**Selecting from crystals that contain nitrogen by band gap**

We have 8 crystals that contain nitrogen and want one with a band gap of 1.12 eV, allowing 0.05 eV. Calculations with LDA in GPAW are made for one candidate at a time. Before these calculations, the structures were relaxed with a different method, PBEsol. For every candidate the mean atomic mass is known beforehand, and we list it below.

| candidate | mean atomic mass (u) |
|---|---|
| Hf4NbCrN6 (P-3m1) | 78.58 |
| HfMoN2 (P-6m2) | 75.61 |
| Si2GeN4 (P2_1/m) | 26.40 |
| ZrHf3N4 (C2/m) | 85.34 |
| TaGaPb2N4 (P4mm) | 90.14 |
| ScGaN2 (Fd-3m) | 35.67 |
| Sc2InN3 (P2_1/m) | 41.13 |
| Ga3InSb2N6 (P3m1) | 54.30 |

To choose the next candidate, we use a trend seen in earlier results for crystals that contain nitrogen: where the mean atomic mass is higher, the band gap is mostly smaller.

The search opens with ScGaN2. Its band gap is 1.26 eV.

The result is above the target. We therefore try Sc2InN3, with a higher mean atomic mass of 41.13 u, and obtain 1.14 eV.

That is close enough to the target of 1.12 eV, so this crystal is our answer.